Goal: find the share of Cd replaced by Zn at which CdTe (zinc blende) has a bulk modulus of 45.9 GPa within 0.5 GPa, using PBEsol calculations in VASP 6.6.1. At settings other than 0, 25, 50, 75 and 100 %, no runs can be done.

The search begins at 0 %, with a result of 41.5 GPa. Too low: that was the outcome of the first run, made at the end of the available range. With the search now confined to one side, 25 % is tried next and gives 43.7 GPa. By a linear estimate, the target lies at about 50 %. Running at the nearest setting, 50 %, yields 45.8 GPa. This falls within the tolerance, so the search for 45.9 GPa ends with three runs.